# Finding the biaxial strain in the (001) plane that gives W2Se3S (Pmn2_1) the wanted effective hole mass

At which biaxial strain in the (001) plane does the effective hole mass of W2Se3S (Pmn2_1) reach 0.86 mₑ, within 0.01 mₑ? I ran PBE+D3(BJ) calculations in VASP 6.6.1 to find out. The settings we could run are -2.25, -1.5, -0.75 and 0 %. Nothing in between was computed.

Starting point -2.25 %, result 0.93 mₑ. The value from the first run is too high, and that run used the end setting of the range. So the only settings worth trying are on the opposite side. With -1.5 % the result is 0.88 mₑ.

Right direction, not far enough yet. Going on to -0.75 % gives 0.83 mₑ. The target of 0.86 mₑ lies between the results for -1.5 % and -0.75 %, which are neighbouring settings, but neither result is within the tolerance. The closest is -1.5 %, with 0.88 mₑ. A straight line between the two results reaches the target at about -1.20 %.